Choice of the biaxial strain in its plane for a wanted mean nearest-neighbour distance in InS (single layer)

The mean nearest-neighbour distance of InS (single layer) is to be brought to 2.5324 Å, within 0.0008 Å. The required biaxial strain in its plane is found by runs with r2SCAN, done in VASP 6.6.1. Calculations can be carried out at -1, -0.5, 0, +0.5 and +1 %, and at no other settings.

At 0 %, a first value of 2.5285 Å is obtained.
The present value is too low. The side to search is set by a known relation: stretching a crystal usually moves its atoms apart. Accordingly +1 % is used. It yields 2.5365 Å.
From a linear estimate, the target is expected near +0.49 %. So +0.5 % is used, as the closest setting. The result is 2.5325 Å.
This is within the tolerance, and the search ends.